Goal: among 9 crystals of space group P2_1/c, find one with an effective hole mass of 3.09 mₑ, within 0.08 mₑ. Effective hole mass is calculated one candidate at a time with rVV10 in VASP. Earlier calculations supply minimum direct gap for all candidates, listed below.

```
candidate	minimum direct gap (eV)
H9C12S2NO	2.49
H3SeC4	2.34
H3C5	2.36
TeH3C4	1.75
H3C3S	1.35
C5F4	2.90
H4CSN2	4.12
H11C19	1.32
H2SeC4N	2.61
```

For crystals of space group P2_1/c, a larger minimum direct gap has mostly gone with a larger effective hole mass in earlier results. That trend steers the selection. Run 1, H3C3S: 0.88 mₑ. The result is below target, so H9C12S2NO, with a larger minimum direct gap of 2.49 eV, is next. It gives 1.81 mₑ. Linear estimate: minimum direct gap near 4.06 eV. H4CSN2, at 4.12 eV, is nearest among those left and gives 3.11 mₑ. Target met. This crystal ends the search after three runs.